**A step-by-step search among films that contain tin for a target work function**

The target is a work function of 4.306 eV, with a tolerance of 0.030 eV. There are 12 films that contain tin to choose from. We calculate them one at a time, with PBEsol in the unnamed code. The next table shows one known value per candidate. It is the mean nearest-neighbour distance, taken from earlier calculations.

```
candidate         crystal structure                               film  mean nearest-neighbour distance (Å)
Ni3Sn(100)                     Pmmn                              8.4 Å                                2.517
CoAgSn2(100)                 Pmn2_1                              5.8 Å                                2.509
ZnSn2Bi3(001)                     –            10 Å, Zn at the surface                                2.996
Ge3Sn3Cl2(10-10)                  –  11 Å, H-capped, Cl at the surface                                2.411
Sn4S5(001)                     I4/m                             11.1 Å                                2.633
In3Sn(010)                       Cm                              5.5 Å                                2.876
InAgSn(010)                    Amm2                              3.5 Å                                2.790
Cu3AuSn4(010)                  C2/m                              4.2 Å                                2.550
Ti5Sn2Sb8(101)                    –            11 Å, Sn at the surface                                2.780
NiIrSn4(101)                 P4/mmm                             14.5 Å                                2.679
Ni3Sn2Sb2(001)                 C2/m                             10.2 Å                                2.542
Ge3Sn2Pb3(0001)                   –            11 Å, Ge at the surface                                2.959
```

The mean nearest-neighbour distance is a good guide here. For films that contain tin, earlier results show that a larger mean nearest-neighbour distance mostly means a smaller work function. We choose candidates with this in mind. The first candidate is Sn4S5(001). Its work function comes out as 4.624 eV. The target is lower than this. We move to a crystal with a larger mean nearest-neighbour distance. That is InAgSn(010), at 2.790 Å. The result is 4.086 eV. A linear estimate from the last two results places the target near a mean nearest-neighbour distance of 2.726 Å. The closest remaining candidate is NiIrSn4(101), at 2.679 Å, giving 4.300 eV. Here we have found the crystal we were looking for. No more candidates need checking.